The question is simple to state: what thickness of a film with (110) faces gives BeCo2Si (Heusler) a work function of 5.15 eV, to within 0.01 eV? Calculations with PBEsol in Quantum ESPRESSO 7.5 provide the answer. For this question, I am limited to 3.8, 5.6, 7.5 and 9.4 Å.

A run at 7.5 Å comes first, and it yields 5.20 eV. The value so far is too high, but I do not yet know which way to go. A second run at 3.8 Å gives 5.01 eV. I now know the target lies between the results at 3.8 Å and 7.5 Å. Trying 5.6 Å, between those two, I get 5.15 eV. With this I have reached 5.15 eV within the tolerance, after three runs in all.